Using PBEsol in GPAW 26.7.0, we work through 14 films with (0001) faces, one at a time, in search of an electron affinity of 4.36 eV within 0.10 eV. The table below collects the band gap of every candidate from earlier calculations.

```
candidate,crystal structure,film,band gap (eV)
RbMo3Te3(0001),P6_3/m,9.1 Å,0.2
Sn3N4(0001),P6_3/m,6.9 Å,0.2
Si4H(0001),–,"13 Å, H-capped, H at the surface",0.6
CaMg2Sb2(0001),P-3m1,22.4 Å,1.0
Lu2O3(0001),P-3m1,11.4 Å,3.5
B6As(0001),R-3m,7.9 Å,1.3
SiGe(0001),P-6m2,"6.4 Å, H-capped",1.0
AlCoO3(0001),R-3,17.1 Å,0.7
Al8In2O15(0001),–,"11 Å, In at the surface",2.1
Y2O3(0001),–,"10 Å, Y at the surface",2.5
TiZnO3(0001),R-3,4.6 Å,2.8
Lu2S3(0001),R-3c,12.0 Å,2.1
Si2SeO3(0001),–,"7 Å, Se at the surface",2.3
Sn(0001),P6_3/mmc,"7.5 Å, H-capped",0.3
```

Earlier results establish a rule that holds for films with (0001) faces: as the band gap rises, the electron affinity mostly falls. This rule steers the search. The search starts at Si2SeO3(0001), whose electron affinity is 4.11 eV. We continue with Al8In2O15(0001), whose band gap is smaller at 2.1 eV, because the last result is too low. This yields 2.50 eV. The rule of thumb fails for Al8In2O15(0001), whose result moves away from the target. Other factors besides the band gap play a part. We continue with Sn(0001), whose band gap is smaller at 0.3 eV, because the last result is too low. This yields 4.36 eV. This crystal meets the target of 4.36 eV, and the search stops.